Dependence of the volume per atom of ZrHf (WC type) on pressure

Target: a volume per atom of 22.61 Å³ ± 0.05 Å³ for ZrHf (WC type). Setting varied: pressure. Method: PBE in Quantum ESPRESSO 7.5. Runs are available only at 0, 1.5, 3 and 4.5 GPa.

At 0 GPa, the starting point, the result is 22.97 Å³.

Because pressure lowers the volume per atom, a value that is too high calls for a move toward 1.5 GPa. That run gives 22.64 Å³.

The value falls inside the tolerance, and the search ends here.